Our goal is a crystal with a degree of spin polarisation near the Fermi level of 60.0 %, allowing 3.0 % either way. There are 10 crystals of space group F-43m to choose from, and each calculation, done with r2SCAN in VASP, covers one of them.

The table below lists the mean nearest-neighbour distance of each candidate, known from earlier calculations.

```
candidate  mean nearest-neighbour distance (Å)
MnNiRhPb                                2.7212
GaFe2Pt                                 2.5812
MnNiRhGe                                2.5700
SrCaZrVO6                               2.1044
Fe2PtSn                                 2.6926
SrMgZrVO6                               2.0930
VInAgF6                                 2.0453
MnCoRhGe                                2.5537
VTlAgF6                                 2.0458
BaSrZrVO6                               2.1373
```

To choose the next candidate, we use a trend from earlier results for crystals of space group F-43m: where the mean nearest-neighbour distance is larger, the degree of spin polarisation near the Fermi level is mostly lower.

Our first calculation is for SrCaZrVO6, and it gives a degree of spin polarisation near the Fermi level of 100.0 %. Too high a result points to a larger mean nearest-neighbour distance, and MnNiRhGe, at 2.5700 Å, is calculated next, yielding 45.2 %. Since the result is too low, MnCoRhGe comes next. Its mean nearest-neighbour distance of 2.5537 Å is smaller. The calculation gives 71.4 %. The search ends without finding a suitable crystal. By our rule and the values computed so far, the mean nearest-neighbour distance should lie between 2.5537 Å and 2.5700 Å, yet none of the remaining candidates falls there. The closest result was for MnCoRhGe, which gave 71.4 %.